At which biaxial strain in the (001) plane does the mean nearest-neighbour distance of CeO2 (fluorite) reach 2.360 Å, within 0.001 Å? Calculations with PET-OMat-S+D3(BJ) in UPET answer this. Only the settings 0, +0.75, +1.5 and +2.25 % are available for runs.

Run 1 at +2.25 %: 2.378 Å. It is known that stretching a crystal usually moves its atoms apart. As the value so far is too high, +1.5 % is chosen next and yields 2.369 Å. A straight line through the last two runs reaches the target at about +0.75 %. The nearest available setting, +0.75 %, gives 2.360 Å. The tolerance is met, which completes the search after three runs.

The table below lists all runs described above, in the order in which they were made.

| strain (%) | mean nearest-neighbour distance (Å) |
|---|---|
| 2.25 | 2.378 |
| 1.5 | 2.369 |
| 0.75 | 2.360 |